To determine the thickness of a film with (0001) faces at which Rb3Sb (P6_3/mmc) attains a minimum direct gap of 0.394 eV, within 0.008 eV, a series of PBEsol calculations was carried out in VASP 6.6.1. Only the settings 5.6, 11.1, 16.7 and 22.3 Å can be examined, as the runs are restricted to these values.

A first run at 5.6 Å produces 0.552 eV.

With the first run placed at one end of the range of settings and its result too high, the remaining candidates all lay on one side, and the following run, at 11.1 Å, gave 0.479 eV.

The last step went in the right direction but not far enough, so the next calculation is made further on, at 16.7 Å. It gives 0.422 eV.

A further step in the same direction, to 22.3 Å, yields 0.393 eV.

This is close enough to the target of 0.394 eV, and the search ended after four runs.

The following table gathers all of the runs described above, arranged in the order in which they were made.

```
thickness (Å)  minimum direct gap (eV)
5.6                              0.552
11.1                             0.479
16.7                             0.422
22.3                             0.393
```